At which volume per atom does the pressure of KBr (rock salt) reach 0.8 GPa, within 0.1 GPa? This is answered here by calculations with r2SCAN+D3(BJ) in the unnamed plane-wave code. For this question, results exist at 33.781, 34.5, 35.218, 35.937 and 37.375 Å³ only.

A first calculation at 37.375 Å³ yields -0.9 GPa. Because a smaller volume means a higher pressure, a result that is too low tells us which side to search on. The next run uses 35.218 Å³ and gives -0.1 GPa. From the last two runs, a linear estimate places the target at roughly 32.79 Å³. The next run is at 33.781 Å³, the closest available setting, and yields 0.7 GPa. This meets the target within the tolerance, and the search stops after three runs.